I searched for the biaxial strain in the (001) plane at which the maximum zone-centre phonon frequency without LO shift of Ga2InAs3 (I-4m2) comes to 241.64 cm⁻¹, with a tolerance of 0.70 cm⁻¹, running GFN1-xTB in tblite. My runs are limited to -1.2, 0, +1.2 and +2.4 %, with nothing in between.

I started at 0 % and got 236.28 cm⁻¹. That falls short of the target. With only one run the direction is unknown, so I checked +1.2 %, which gives 231.12 cm⁻¹. Linearly, the last two runs point to about −1.2 %. I used −1.2 %, the nearest available setting, which comes out at 241.61 cm⁻¹. Since this is within the tolerance, I ended the search here.